# Adjustment of biaxial strain in the plane normal to [001] to set the volume per atom of Li2PdO3 (C2/m)

At which biaxial strain in the plane normal to [001] does the volume per atom of Li2PdO3 (C2/m) come to 8.99 Å³, within 0.03 Å³? Runs with r2SCAN in the unnamed plane-wave code were made to find out. Only the settings 0, +0.89, +1.62 and +4.75 % were available for the runs.

At +4.75 %, the first run gave 9.60 Å³.

So far the value had been too high. It is known that stretching a crystal usually gives it more volume. On that basis +1.62 % was chosen next, and it gave 9.20 Å³.

A linear estimate from the last two runs put the target at about -0.02 %. The run was made at 0 %, the nearest available, and gave 9.00 Å³.

This was within the tolerance, and the search ended after three runs.

Each run described above appears below, in the order in which it was made.

```
strain (%)  volume per atom (Å³)
4.75                        9.60
1.62                        9.20
0                           9.00
```